Among 15 crystals of three elements, one with a mean nearest-neighbour distance of 2.787 Å to within 0.040 Å is sought. Candidates are calculated one after another, using SevenNet-l3i5 in SevenNet.

The candidates and their known mean atomic mass are listed below.

```
candidate	structure	mean atomic mass (u)
Mo4P2C	P-62m	65.4
AlAuO3	C2/c	54.4
HfMo4N5	C2/m	63.2
ReMoO6	P4mm	47.3
Mg2SiO4	P-3m1	20.1
Ti3NbO8	C2/m	30.4
Mn6PdIr	P-6m2	78.5
AgPt2Ir	C2/m	172.6
CsMgI3	P6_3/mmc	107.6
Si2GeSn	P3m1	61.9
In3CuAg	P3m1	103.2
In4AsN3	P-43m	72.0
Zr4CN	Cmmm	65.2
CeSnO4	I4_1/amd	53.8
Na7LiO8	C2/m	18.5
```

For crystals of three elements, earlier results indicate that the mean nearest-neighbour distance is mostly larger where the mean atomic mass is higher. This trend is used to select the next candidate.

AlAuO3 is calculated first. Its mean nearest-neighbour distance is 1.956 Å. With the value too low, the next choice is CsMgI3, whose mean atomic mass of 107.6 u is higher. The calculation gives 3.201 Å. The last two results, taken on a straight line, reach the target at a mean atomic mass of approximately 89.9 u. The candidate closest to this value is Mn6PdIr (78.5 u), for which the result is 2.458 Å. A linear estimate from the last two results puts the target near a mean atomic mass of 91.4 u. The nearest remaining candidate is In3CuAg (103.2 u), which yields 2.806 Å. The result agrees with the target of 2.787 Å within the tolerance, and this crystal is therefore the one that was sought.